Searching crystals that contain nitrogen for a wanted estimated Vickers hardness

Here we ask which of 11 crystals that contain nitrogen comes within 0.4 GPa of an estimated Vickers hardness of 17.7 GPa. Calculations with PBEsol in the unnamed code are run for one candidate after another.

Here are the values of bulk modulus for the candidates, known from earlier calculations.

| candidate | structure | bulk modulus (GPa) |
|---|---|---|
| AlGa3In2N6 | P1 | 172 |
| Al2Ga3InAsN5 | P3 | 153 |
| AlGa4N5 | R3m | 191 |
| Ge2SnN4 | Pm | 117 |
| AlGa2N3 | I-4m2 | 193 |
| Al2GaB5N8 | Pm | 276 |
| AlGaIn4N6 | P3m1 | 150 |
| In6As5N | P31m | 63 |
| AlN | zinc blende | 200 |
| AlGaPN | R3m | 116 |
| Ga3In2AsN4 | P1 | 133 |

Earlier results for crystals that contain nitrogen show that those with a higher bulk modulus mostly have a higher estimated Vickers hardness as well. We use this to guide the choice among the candidates. We begin with Al2Ga3InAsN5, which gives 12.2 GPa. The result is below the target. We therefore move to a higher bulk modulus and try AlN (200 GPa), which gives 17.9 GPa. This crystal matches the target of 17.7 GPa, so the search ends after two runs.